**Finding the biaxial strain in the (001) plane at which TaNO (P2_1/c) reaches a wanted band gap**

I want the biaxial strain in the (001) plane at which TaNO (P2_1/c) has a band gap of 1.833 eV, to within 0.030 eV. To find it, I run PBE calculations in VASP. The settings available to me are -4.5, -3, -1.5 and 0 %, and nothing in between.

My first calculation is at 0 %, and the result is 1.924 eV. Starting from the extreme setting gave a value that is too high, so I move inward to -3 %. The result is 1.638 eV.

A linear estimate from the last two runs puts the target at about -1.0 %. I use the nearest setting, -1.5 %, and obtain 1.841 eV. With this I have met the target of 1.833 eV after three runs.